# Searching crystals that contain tungsten for a target density

Which of 12 crystals that contain tungsten has a density of 11.62 g/cm³, within 0.40 g/cm³? We calculate the density with PET-MAD-S 1.6 in UPET, one candidate at a time. The table gives the known mean atomic mass of each candidate.

```
candidate,mean atomic mass (u)
VWSi2 (Pmmm),73
TaWGe (P3m1),146
Sr2MgWO6 (I4/m),48
NbW3 (P4/mmm),161
PtW (P4/mmm),189
Li2WGeO6 (P4/m),37
Li2HfWO6 (P4/m),47
BaW6O18 (P6mm),61
Ti3Al2W (P4/mmm),64
W3Mo2 (Fmmm),149
Nb3WC4 (Pm-3m),64
Nb2W2CN3 (P3m1),76
```

The choice follows a trend seen in earlier results for crystals that contain tungsten. Those with a higher mean atomic mass mostly have a higher density.

1. The search begins with PtW, whose density is 20.60 g/cm³.
2. Since the value is too high, we choose Nb2W2CN3, whose mean atomic mass is lower at 76 u. Its result is 11.87 g/cm³.

The result matches the target of 11.62 g/cm³ within the tolerance. This is the crystal the search looks for.